Finding the pressure that gives Al2GaInO6 (R3) a target volume per atom

The question here is which pressure brings the volume per atom of Al2GaInO6 (R3) to 9.693 Å³ within 0.010 Å³, and we address it with PBEsol in Quantum ESPRESSO. Because the runs could be performed only at 0, 2, 4 and 6 GPa, the search for the wanted value is restricted to these settings.

The first run, at 0 GPa, gives 9.785 Å³. The value so far was too high. Because pressure lowers the volume per atom, the next run used 4 GPa, which gave 9.607 Å³. A linear estimate from the last two runs points to about 2.1 GPa, so we run at 2 GPa, the closest available setting, and obtain 9.694 Å³. This lies within the tolerance, so the search ends here.